This study addressed the share of Sc replaced by Y required for a lattice parameter c of 9.558 Å in Sc2AlN3 (Immm), within 0.030 Å. The lattice parameter c was calculated with PET-OMat-S using UPET. Only the settings 0, 25, 50, 75 and 100 % were available for the calculations.

A first calculation was performed at 25 % and yielded 9.385 Å.

As the value lay below the target and its dependence on the setting was not yet known, a second point at 75 % was calculated. It gave 9.657 Å.

A linear estimate from the last two runs placed the target near 57 %. The run at 50 %, the closest available setting, yielded 9.547 Å.

This met the target of 9.558 Å within the tolerance, completing the search after three runs.